To find the biaxial strain in its plane that brings the maximum zone-centre phonon frequency without LO shift of CdI2 (single layer) to 152.3 cm⁻¹ (tolerance 1.0 cm⁻¹), we ran a series of PBEsol calculations in VASP. Only the settings -3, -1.5, 0, +1.5 and +3 % are accessible in the present set of runs.

At 0 %, the initial calculation yields 147.2 cm⁻¹.

A second run at -3 %, made because the first value was too low and the direction not yet known, yields 157.4 cm⁻¹.

The linear estimate from the last two runs is about -1.5 %. Choosing the nearest setting, -1.5 %, gives 152.3 cm⁻¹.

The result agrees with the target of 152.3 cm⁻¹ within the tolerance, so the search stopped here.

In the following table, the runs are collected in the order in which they were carried out.

```
strain (%)  max. phonon at Γ, no LO shift (cm⁻¹)
0                                          147.2
-3                                         157.4
-1.5                                       152.3
```